We searched among 10 crystals of space group Pmm2 for one with an effective electron mass of 0.889 mₑ, within 0.040 mₑ, calculating the effective electron mass with vdW-DF-cx in SIESTA 5.4.2 for one candidate at a time.

The candidates and their band gap, taken from earlier calculations, are summarised in the following table.

```json
[
  {"candidate": "TiZnCl2O2", "band gap (eV)": 1.960},
  {"candidate": "BaSrTi2O6", "band gap (eV)": 1.811},
  {"candidate": "TaPb2BiO6", "band gap (eV)": 1.252},
  {"candidate": "TiCdCl2O2", "band gap (eV)": 2.075},
  {"candidate": "Zn4TeSe2S", "band gap (eV)": 1.221},
  {"candidate": "Ca3ZnO4", "band gap (eV)": 1.966},
  {"candidate": "TaPb2SbO6", "band gap (eV)": 0.629},
  {"candidate": "Hf2SiSnO8", "band gap (eV)": 3.363},
  {"candidate": "TiHgCl2O2", "band gap (eV)": 1.991},
  {"candidate": "CdHgPBr", "band gap (eV)": 0.918}
]
```

Earlier results for crystals of space group Pmm2 show that those with a larger band gap mostly also have a larger effective electron mass, and this trend guided the choice among the candidates.

1. The initial calculation, for TiCdCl2O2, gives 0.988 mₑ.
2. The value exceeds the target, and we therefore selected BaSrTi2O6, whose band gap of 1.811 eV is smaller. Its calculation gives 0.572 mₑ.
3. A straight line through the last two results puts the target at a band gap of about 2.012 eV. Of the candidates left, TiHgCl2O2 comes nearest, with 1.991 eV. It gives 0.835 mₑ.

Taken together with the rule that guided the search, the results so far place the desired crystal at a band gap between 1.991 eV and 2.075 eV. None of the candidates that remain untried falls within this interval, so the search ends here without a match. The closest value obtained was that of TiHgCl2O2, at 0.835 mₑ.